The question addressed here was at which biaxial strain in the (001) plane the mean nearest-neighbour distance of Pb2SeS (C2/m) would equal 3.0271 Å to within 0.0007 Å. It was answered with r2SCAN calculations in VASP 6.6.1. The grid of settings comprised 0, +1, +2 and +3 % only.

Starting at 0 %, we obtained 3.0181 Å. The value obtained so far was too low. Since stretching a crystal usually moves its atoms apart, the next run used +2 %, which gave 3.0307 Å. According to a linear estimate based on the last two runs, the target lay at about +1.4 %. The next run was therefore made at +1 %, giving 3.0269 Å. With this result inside the tolerance, the search ended.